### Screening crystals that contain sulfur for a chosen effective hole mass

Which of 12 crystals that contain sulfur has an effective hole mass of 0.63 mₑ, within 0.02 mₑ? To answer this, the effective hole mass was calculated one candidate at a time using LAK in VASP. The geometries were not relaxed as part of these calculations, but had been relaxed beforehand with r2SCAN. For each of the candidates, the minimum direct gap had already been calculated previously, and the values are listed below.

| candidate | structure | minimum direct gap (eV) |
|---|---|---|
| SrAgSF | P4/nmm | 2.03 |
| KYS2 | R-3m | 3.66 |
| SnPb4Se2S3 | I4mm | 0.37 |
| HfSnS4 | Imma | 1.09 |
| Cd6SeS5 | P3m1 | 1.58 |
| SnPb2Se2S | I4mm | 0.44 |
| CdHgSeS | P3m1 | 0.47 |
| Mg3Zn3SeS5 | P3m1 | 2.81 |
| KHf2BiS6 | P4/mmm | 0.82 |
| Mg5Te4S | R3m | 2.67 |
| SnSbPS6 | R3 | 0.95 |
| Cd4Te2SeS | Pm | 0.75 |

Among crystals that contain sulfur, previous results suggest that when the minimum direct gap is larger, the effective hole mass is mostly larger too, so this relation was used to select candidates.

The search begins with SnPb2Se2S, for which the calculation gives 0.18 mₑ. As this is too low, a crystal with a larger minimum direct gap was needed, so SrAgSF (minimum direct gap of 2.03 eV) came next and gave 0.99 mₑ. Drawing a straight line through the last two results, the target would be reached at a minimum direct gap of about 1.32 eV, so the nearest remaining candidate, HfSnS4 (1.09 eV), was calculated next and gives 0.78 mₑ. Because the last result is too high, CdHgSeS was taken next, as its minimum direct gap of 0.47 eV is smaller, and the calculation gives 0.16 mₑ. The last two results give a straight line that reaches the target at a minimum direct gap of roughly 0.94 eV, and SnSbPS6, whose minimum direct gap of 0.95 eV is nearest among those left, gives 0.63 mₑ. That is within the tolerance, which identifies this crystal as the one being searched for.